We look for a crystal among 8 crystals that contain iodine whose elastic constant C12 is 23.1 GPa, to within 1.0 GPa. Each candidate is calculated separately with LDA, using GPAW. The following table gives, for each candidate, the formation energy as found in earlier calculations.

```
candidate         structure  formation energy (eV/atom)
ZrPI                   P3m1                     -1.0199
CsKHI                  P4mm                     -0.9839
Ba2PI                  R-3m                     -1.5982
HfPI                   P3m1                     -0.9565
CsPbI3     cubic perovskite                     -1.2904
RbPbI3     cubic perovskite                     -1.2111
Be2AsI                 P3m1                     -0.2418
Mg2PI                  R-3m                     -0.9307
```

The choice is guided by earlier results for crystals that contain iodine. In those, crystals with a higher formation energy mostly show a higher elastic constant C12.

The first calculation, for Mg2PI, gives 30.6 GPa. The value exceeds the target. A candidate with a lower formation energy is RbPbI3 (-1.2111 eV/atom), and its result is 4.8 GPa. Joining the two latest results by a straight line, we expect the target near a formation energy of -1.0122 eV/atom. We take ZrPI, whose formation energy of -1.0199 eV/atom is nearest, and obtain 22.7 GPa. This crystal is therefore the one we were looking for, and the search ends after three runs.